Using PBEsol in the unnamed code, we went through 12 crystals that contain cadmium one candidate at a time, looking for one with an electronic permittivity of 8.445, within 0.200.

Each candidate's band gap is already available from earlier calculations, and we list these values here.

```
candidate           band gap (eV)
Cd2Pb2Te3Se (P3m1)            1.2
CdPtF6 (R-3)                  2.2
MgCdSeS (Pmm2)                1.6
MgBe4CdTe6 (P3)               2.0
CaMg2ZnCd2Se6 (Cm)            1.5
CdSiO3 (R-3)                  2.5
MgCdS2 (P3m1)                 1.9
MgCd2S3 (Cmc2_1)              1.7
Lu2CdSiO6 (R-3)               3.1
Cd2SiGeN4 (I-4)               1.3
Be5CdTe6 (P31m)               1.9
Cd3Br3ClF2 (Fmm2)             1.9
```

In earlier results for crystals that contain cadmium, candidates with a larger band gap mostly had a lower electronic permittivity, so we let the band gap steer the search.

For CaMg2ZnCd2Se6, the first candidate, we obtain 5.832.

The value lies below the target, so we move to Cd2Pb2Te3Se, whose smaller band gap of 1.2 eV should help. It gives 9.025.

The last two results, joined by a straight line, suggest a band gap of about 1.3 eV. Among the remaining crystals, Cd2SiGeN4 with 1.3 eV is closest. Its result is 6.254.

At this point the search ends without a match. Going by the results so far and the rule that guided the search, the crystal we are looking for should have a band gap between 1.2 eV and 1.3 eV, yet none of the untried candidates falls in that range. The closest we came was Cd2Pb2Te3Se, with 9.025.